For K2AlAuI6 (P4/mmm), we look for the pressure that brings the density to 5.152 g/cm³, allowing a tolerance of 0.040 g/cm³. Each run is a PBE calculation in GPAW 26.7.0. Only the following settings can be computed: 0, 2, 4 and 6 GPa.

At 0 GPa, the first calculation yields 4.468 g/cm³. The result is too low. Physics helps with the next choice here: pressure raises the density. Following this, we move to 2 GPa, which gives 4.847 g/cm³. By a linear estimate through the last two runs, the target lies near 3.6 GPa. The run at 4 GPa, the nearest available setting, gives 5.127 g/cm³. With this, the target of 5.152 g/cm³ is met within the tolerance, and we stop.

The following table gathers every run discussed so far, listed in the order in which they were performed.

```
pressure (GPa)  density (g/cm³)
0                         4.468
2                         4.847
4                         5.127
```